We want to find the biaxial strain in the (11-20) plane at which SiGe (wurtzite) attains a minimum optical phonon frequency of 66.7 cm⁻¹, to within 0.5 cm⁻¹. This is done with a series of calculations using PBEsol in GPAW. The calculations, however, can only be carried out at -2.4, -1.2, 0, +1.2 and +2.4 %, and at no other settings.

A first calculation at 0 % returns 65.7 cm⁻¹.

The value so far lies below the target. Since one run cannot show the direction to go, we try -2.4 % next and obtain 54.1 cm⁻¹.

Turning back to the other side follows from the last step having gone the wrong way. At +1.2 % the result is 68.4 cm⁻¹.

Although the target of 66.7 cm⁻¹ lies between the results for 0 % and +1.2 %, which are neighbours among the available settings, neither result is within the tolerance, so no setting meets the requirement. The nearest is 0 %, giving 65.7 cm⁻¹. Interpolating linearly between the two suggests that the target would be reached at roughly +0.4 %.